Problem: determine the strain along [100] under uniaxial stress that gives Hf2Ti2CN (Pm) a mean nearest-neighbour distance of 2.1507 Å ± 0.0005 Å. Method: PBE, as run in VASP 6.6.1. For this question, the available settings are -3, -2, -1 and 0 % only.

A first calculation at −1 % gives 2.1577 Å. The current value is too high, and stretching a crystal usually moves its atoms apart. Accordingly, −3 % is chosen next. It gives 2.1505 Å. This agrees with the target of 2.1507 Å to within the tolerance, which ends the search after two runs.